The question is at which share of N replaced by P the density of TaNb3N4 (Pmm2) reaches 8.4 g/cm³, within 0.1 g/cm³. Calculations with r2SCAN in the unnamed plane-wave code answer it. Only the settings 0, 25, 50, 75 and 100 % are available for runs.

At 75 %, the first run gives 8.0 g/cm³. The value falls short of the target. One result does not fix the direction. A second run at 50 % yields 8.4 g/cm³. The target of 8.4 g/cm³ is met within the tolerance. The search stops here.